**The band gap of crystals of three elements: finding a match to a target**

The target is a band gap of 5.49 eV, within 0.20 eV, among 16 crystals of three elements. Each candidate is calculated separately with mBJ in VASP 6.6.1. These calculations use structures previously relaxed with PBE. Each candidate comes with a known mean atomic mass, listed below.

| candidate | structure | mean atomic mass (u) |
|---|---|---|
| Sc3AlN4 | P2_1/m | 27.23 |
| Pb4SeS3 | Pmmm | 125.49 |
| ZnBeO2 | Pmn2_1 | 26.60 |
| SnPb3S4 | Cmmm | 108.57 |
| GaInP2 | P-4m2 | 61.62 |
| In3As2P | I-4m2 | 87.55 |
| CsKF2 | R-3m | 52.50 |
| NaScO2 | R-3m | 24.99 |
| Sr4Sb2O | I4/mmm | 87.14 |
| Mg2SeS | P3m1 | 39.91 |
| Zn4CdSe5 | I-4m2 | 76.88 |
| MgTa2O6 | P4_2/mnm | 53.58 |
| Ga2CdTe4 | I-4 | 108.89 |
| Ga2InN3 | P-3m1 | 49.38 |
| MgZnO2 | P-1 | 30.42 |
| LiNbO3 | R3c | 29.57 |

Earlier results for crystals of three elements show that those with a higher mean atomic mass mostly have lower values of band gap. This guides the choice. The first candidate is Mg2SeS, with a band gap of 4.19 eV. Too low. Moving to a lower mean atomic mass, the next candidate is NaScO2 (24.99 u), which yields 5.46 eV. This crystal is the one looked for, found after two runs.